The question is which share of Cd replaced by Zn brings the lattice parameter c of Cd2TeSe (P-4m2) to 6.0091 Å, within 0.0200 Å. It is answered with PBE in the unnamed plane-wave code. The data set covers 0, 25, 50, 75 and 100 % and no other settings.

First run: at 25 %, 6.2716 Å. This is too high. One run does not show which way to go, so a second run is made at 0 %. It gives 6.3976 Å.

A linear estimate from the last two runs gives about 77 %. We run at the nearest setting, 75 %, and get 6.0450 Å. The direction is right, but the step was too small. A run at 100 % gives 5.9464 Å. The results for 75 % and 100 % lie on either side of 6.0091 Å. No setting lies between them. Neither result is within the tolerance. The best one is 75 %, which gives 6.0450 Å. A straight line gives about 84 % for the target.